### Adjusting the biaxial strain in the (111) plane to reach a set volume per atom in Al3In (Cu3Au type)

We sought the biaxial strain in the (111) plane at which the volume per atom of Al3In (Cu3Au type) reaches 19.066 Å³ to within 0.020 Å³, using MACE-MPA-0 calculations in MACE 0.3.16. Runs are available at -1.5, -0.75, 0, +0.75 and +1.5 % and at no other settings.

We began at −1.5 %, which yielded 18.626 Å³. The value obtained so far was too low. Since stretching a crystal usually gives it more volume, the next run used 0 %, which gave 18.841 Å³.

From a linear estimate through the last two runs, the target should be reached at roughly +1.57 %. At +1.5 %, the closest accessible setting, the value was 19.069 Å³. With this value inside the tolerance, the search was concluded.